### C (diamond): finding the strain along [001] under uniaxial stress that gives the wanted band gap

At which strain along [001] under uniaxial stress does the band gap of C (diamond) reach 4.97 eV, within 0.05 eV? I answered this with GLLB-SC calculations in GPAW. All structures come from an earlier relaxation with PBE. I have -3, -2, -1 and 0 % to choose from when setting up runs, and nothing in between.

I began with -3 % and got 4.27 eV. Since the starting setting was already an extreme one and the result was too low, I could only move in one direction. The next run, with -1 %, gives 4.99 eV. The target of 4.97 eV is met within the tolerance, and the search stops. For exactly 4.97 eV, interpolation between the runs gives about -1.06 %.